At which volume per atom does the pressure of Sn (bcc) come to -5.7 GPa, within 0.2 GPa? This is determined with PBEsol+D4 in the unnamed plane-wave code. Calculations are available for 26.661, 27.477, 28.293 and 29.109 Å³ only.

At 27.477 Å³, the first run yields -3.6 GPa.

The result is too high, and a smaller volume means a higher pressure. The next setting is therefore 28.293 Å³, for which -4.7 GPa is obtained.

A linear estimate from the last two runs places the target at about 29.03 Å³, so the nearest available setting, 29.109 Å³, is used. It gives -5.7 GPa.

With this, the tolerance is satisfied. In total, three runs were made.

The complete sequence of runs is given in the table below.

```
volume per atom (Å³),pressure (GPa)
27.477,-3.6
28.293,-4.7
29.109,-5.7
```